**Screening crystals of space group Pm-3n by lattice parameter a**

This part of the data set looks for a crystal among 10 crystals of space group Pm-3n whose lattice parameter a is 5.0450 Å, to within 0.0100 Å. Candidates are calculated one after the other with PET-MAD-S 1.6 in UPET 0.3.1. The table below gives the mean atomic mass of each candidate, which was already known before the search began.

| candidate | mean atomic mass (u) |
|---|---|
| Ti3Pd | 63 |
| Ta3Sn | 165 |
| Nb3Sb | 100 |
| Ti3Ir | 84 |
| Nb3Al | 76 |
| Nb3Ir | 118 |
| RhMo3 | 98 |
| Nb3Sn | 99 |
| V3Sn | 68 |
| AlMo3 | 79 |

For crystals of space group Pm-3n, earlier results show that the mean atomic mass and the lattice parameter a mostly rise together, with a higher mean atomic mass usually meaning a larger lattice parameter a. This pattern guided which candidates were tried. The first candidate is Nb3Sn, which gives 5.3160 Å. That result is too high, so the next candidate is a crystal with a lower mean atomic mass: Ti3Pd, whose mean atomic mass is 63 u. It gives 5.0473 Å. This crystal is therefore the one the search was looking for, found after two runs.